Screening crystals that contain silicon by effective hole mass

Which of 10 crystals that contain silicon has an effective hole mass of 0.47 mₑ, within 0.08 mₑ? We calculate the effective hole mass with r2SCAN in VASP, one candidate at a time. The structures come from an earlier relaxation with PBEsol. From earlier calculations, each candidate has the following band gap:

| candidate | structure | band gap (eV) |
|---|---|---|
| Si9GePb2C12 | P3m1 | 2.1 |
| Si3C5 | P-43m | 1.7 |
| SiGeSn2O8 | Cmm2 | 2.1 |
| Si3Ge5 | P-43m | 0.7 |
| ZrSi2GeO8 | Cmm2 | 3.1 |
| TiSi2O6 | C2 | 4.8 |
| SnSiO4 | I4_1/amd | 3.1 |
| Si2GeSnO8 | Cmm2 | 3.2 |
| TiSiSn2O8 | Cmm2 | 2.4 |
| Hf3SiO8 | C2/m | 3.4 |

Earlier results for crystals that contain silicon show that those with a larger band gap mostly have a larger effective hole mass. We use this to guide the choice. Our first choice, SiGeSn2O8, yields 1.51 mₑ. We need a lower value, so we choose Si3Ge5, with a smaller band gap of 0.7 eV. Its result is 0.14 mₑ. That is too low, so we turn to a crystal with a larger band gap: Si3C5, with 1.7 eV. It gives 0.46 mₑ. With this crystal the search is complete after three runs, since it is the one we are looking for.